Calculations with PBE in CP2K 2026.2 are used to find the pressure that brings the volume per atom of ScAl2BiO6 (I-42m) to 10.162 Å³, within 0.020 Å³. Calculations can be done at 0, 2, 4 and 8 GPa and at no other setting.

The search begins at 8 GPa, with a result of 9.978 Å³. It is known that pressure lowers the volume per atom. With the current value too low, the search continues at 2 GPa, which yields 10.275 Å³. By a linear estimate from the last two runs, the target lies at about 4.3 GPa. The next run is at 4 GPa, the nearest available setting, and gives 10.171 Å³. This agrees with 10.162 Å³ to within the tolerance, and the search is complete.